The aim is to find the biaxial strain in its plane at which the mean nearest-neighbour distance of GaTe (single layer) reaches 2.5822 Å, within 0.0009 Å. This is determined from PET-OMat-S+D3(BJ) calculations in UPET 0.3.1. No runs can be made at settings other than 0, +0.8, +1.6 and +2.4 %.

The initial run is at 0 %. It gives 2.5631 Å. The next run uses +1.6 % and gives 2.5755 Å. It was chosen because the value so far is too low and stretching a crystal usually moves its atoms apart. A linear estimate based on the last two runs gives roughly +2.46 %. The next run uses +2.4 %, nearest to that, and yields 2.5819 Å. This is within the tolerance, and the search ends here.